We sought, among 9 crystals with the wurtzite structure, a crystal with an electronic permittivity of 6.975 to within 0.200. Candidates were calculated one after another with PBE using Quantum ESPRESSO. Prior to these calculations, the geometries were relaxed with PBEsol. For each candidate, the band gap is already available from earlier calculations and is given in the table below.

```
candidate  band gap (eV)
MgO                3.514
SiC                2.286
BeTe               2.119
GaN                1.964
BeO                7.674
ZnSe               1.381
AlN                4.165
BN                 5.254
BSb                0.835
```

For crystals with the wurtzite structure, earlier results indicate that the electronic permittivity is mostly lower where the band gap is larger. The search made use of this relation.

1. We began with BSb, for which the electronic permittivity is 10.938.
2. With the value above the target, the search moved to AlN, a crystal with a larger band gap (4.165 eV), which gives 4.522.
3. Linear estimation from the two most recent results points to a band gap of about 2.892 eV. Among the remaining crystals, SiC, with 2.286 eV, is closest and gave 7.019.

The result lies within the tolerance, and this crystal is therefore the one sought.